We screen 11 crystals of space group Cm that contain arsenic for a bulk modulus of 101.77 GPa, with a tolerance of 3.00 GPa. Each calculation uses PET-OMat-S in UPET 0.3.1 and treats a single candidate.

The following table lists the volume per atom of every candidate from earlier calculations.

```
candidate	volume per atom (Å³)
Al3InSb3As	29.8
In5Sb2As2P	31.6
K3Na3Cu6As4	22.8
AlB3As2P2	14.9
Al2InB3Sb3As3	22.0
AlGa3In2SbAs5	26.7
Al5Ga6InSb9As3	28.9
Ag2As2Se3S3	25.7
In2B3Sb3As2	21.2
BiAsSe4	27.5
AlGaB4As6	16.9
```

Among crystals of space group Cm that contain arsenic, those with a larger volume per atom mostly have a lower bulk modulus, according to earlier results. The search uses this trend.

In2B3Sb3As2 is calculated first. The result is 51.69 GPa. The value lies below the target, so we move to a smaller volume per atom. AlB3As2P2 has 14.9 Å³ and gives 114.13 GPa. Fitting a straight line to the last two results gives a volume per atom of about 16.1 Å³. Of the candidates left, AlGaB4As6 lies closest with 16.9 Å³. The calculation returns 99.88 GPa. This lies within the tolerance, so this crystal is the one looked for.